Find the biaxial strain in the (001) plane at which Ti3Al8Mo (Imm2) has an in-plane stress of -3.647 GPa, within 0.600 GPa. The runs use MACE-MPA-0 in MACE 0.3.16. The available settings are limited to -3, -1.5, +1.5 and +3 %.

Run 1, at -3 %, gives -7.488 GPa. Because more stretching needs more tensile stress, a result that is too low calls for -1.5 % next. It gives -3.387 GPa. This meets the target: at -1.5 % the value is -3.387 GPa, after two runs. By interpolating between runs, the value -3.647 GPa itself falls at about -1.60 %.